Which of 11 crystals of space group P-3m1 that contain oxygen has a density of 8.388 g/cm³, within 0.100 g/cm³? To find out, I calculated the density of the candidates one at a time with LDA in GPAW. For all candidates the mean atomic mass was already available, as follows:

| candidate | mean atomic mass (u) |
|---|---|
| Al2Ge2O5 | 31 |
| AlGaCu2O4 | 36 |
| Lu2Ge2O5 | 64 |
| LaYSc2O6 | 41 |
| Y2MnNiO6 | 39 |
| Ga2Ge2O5 | 41 |
| ZrSnO4 | 46 |
| SrAu2SnO4 | 83 |
| Mg4ZnCdO6 | 31 |
| Y2O3 | 45 |
| In2Ge2O5 | 51 |

Among crystals of space group P-3m1 that contain oxygen, a higher mean atomic mass has mostly gone together with a higher density in earlier results, and this guided the search. For AlGaCu2O4, the first candidate, the result was 5.832 g/cm³. As the value was too low, I moved to Lu2Ge2O5, whose mean atomic mass of 64 u is higher. It gave 7.859 g/cm³. The result being too low, the next candidate was SrAu2SnO4, which has a higher mean atomic mass (83 u). It gave 8.429 g/cm³. That result identifies the crystal I was looking for, and no further candidates were examined.